This section seeks the biaxial strain in the (10-10) plane at which NiRuGe4 (R-3m) attains a volume per atom of 16.04 Å³, to within 0.02 Å³, using PBEsol as implemented in Quantum ESPRESSO. Calculations are available only at -1, 0, +1 and +2 %, so the answer can be given only in terms of these settings.

A first calculation at 0 % gives a value of 15.90 Å³.

The present value is too low. Given that stretching a crystal usually gives it more volume, the appropriate step is towards +1 %, and the run at that setting returned 16.00 Å³.

This is closer to the target but still short of it, and the search therefore continues in the same direction at +2 %, which yields 16.11 Å³.

The search ends without a setting that meets the tolerance. The target of 16.04 Å³ lies between the results at the neighbouring settings +1 % and +2 %, yet neither comes close enough, the nearer being +1 % with 16.00 Å³. A straight line between the two results would reach the target at about +1.4 %.

The complete sequence of runs set out above is given in the table below, from the first calculation to the last.

\begin{tabular}{lr}
\hline
strain (\%) & volume per atom (Å³) \\
\hline
0 & 15.90 \\
1 & 16.00 \\
2 & 16.11 \\
\hline
\end{tabular}